## Screening crystals that contain iodine by effective electron mass

Which of 11 crystals that contain iodine reaches an effective electron mass of 0.884 mₑ, within 0.020 mₑ? We answer by computing candidates in turn with r2SCAN+D3(BJ) in GPAW. Structural relaxation preceded these calculations and used PBE+D3(BJ). Previous calculations provide the minimum direct gap for all candidates. The table below collects them.

```
candidate  structure  minimum direct gap (eV)
BiIO          P4/nmm                     2.19
SbAsI3Cl3         P3                     2.79
LiBiI4          C2/m                     2.37
CdHgI4         P-4m2                     1.90
K3HI2         P4/mmm                     4.04
Cs3HI2        P4/mmm                     3.37
BiSbI3Cl3         P3                     2.45
BeI2            Ibam                     4.45
InSbI3Cl3         P3                     2.43
Na3HI2        P4/mmm                     4.48
GaSbI3Cl3         P3                     2.13
```

The choice of candidates follows a trend in earlier results for crystals that contain iodine. There, a larger minimum direct gap mostly comes with a larger effective electron mass.

Our first candidate, BiSbI3Cl3, yields 0.507 mₑ.

The result is too low. We therefore pick a crystal with a larger minimum direct gap: K3HI2, at 4.04 eV. It gives 0.777 mₑ.

This falls short of the target. The next candidate has a larger minimum direct gap. We choose BeI2, with 4.45 eV, which yields 0.877 mₑ.

It matches 0.884 mₑ within the tolerance. The search ends after three runs.